At which biaxial strain in the (100) plane does the in-plane stress of ZrHfTiSiO8 (P2) reach -4.609 GPa, within 0.500 GPa? We answer this with r2SCAN calculations in VASP 6.6.1. The choice of settings is limited to -2, -1, +1 and +2 %.

Starting at -1 % gives -2.416 GPa. It is known that more stretching needs more tensile stress. The value so far is too high, so the next run uses -2 %, with a result of -4.878 GPa. The run at -2 % gives -4.878 GPa and meets the target. In total the search needed two runs. For exactly -4.609 GPa, interpolation between the runs gives a setting of about -1.89 %.